The task is to find the biaxial strain in the (110) plane that gives MgZnTl2H6 (Fm-3m) a volume per atom of 12.599 Å³, to within 0.020 Å³. The runs use PET-MAD-S 1.6 in UPET 0.3.1. Calculations are available only at the following settings: 0, +0.8, +1.6 and +2.4 %.

A first calculation at +0.8 % yields 12.447 Å³. So far the result is too low. It is known that stretching a crystal usually gives it more volume. The search therefore continues with +2.4 % and obtains 12.729 Å³. From the last two runs, a linear estimate gives about +1.66 %. The closest available setting, +1.6 %, yields 12.588 Å³. The search is complete, since the result now meets the target of 12.599 Å³ within the tolerance. It used three runs.